# Biaxial strain in the (100) plane as a control parameter for the minimum direct gap of ZnWO4 (P2/c)

The target is a minimum direct gap of 5.308 eV for ZnWO4 (P2/c), within 0.010 eV. The corresponding biaxial strain in the (100) plane is located by a sequence of PBE0@PBE calculations in GPAW. All values refer to crystal structures that had been relaxed with PBE in an earlier step. Only the settings -2, -1, 0, +1 and +2 % are accessible to the calculations.

The search begins at 0 %, where the value is 5.386 eV. This is too high, and a single run does not show in which direction to move. A second run is therefore made at -1 %, giving 5.431 eV.

The straight line through the two most recent results meets the target at roughly +1.7 %. At +2 %, the nearest setting that can be used, the calculation gives 5.286 eV. The results at 0 % and +2 % lie on opposite sides of the target. At +1 %, between these two settings, the value is 5.337 eV. No available setting meets the tolerance. The neighbouring settings +1 % and +2 % bracket the target of 5.308 eV, and of these +2 % comes closest, with 5.286 eV. Interpolating linearly between them gives an estimate of about +1.6 %.

The runs described above are listed below in the order in which they were performed.

```
strain (%)  minimum direct gap (eV)
0                             5.386
-1                            5.431
2                             5.286
1                             5.337
```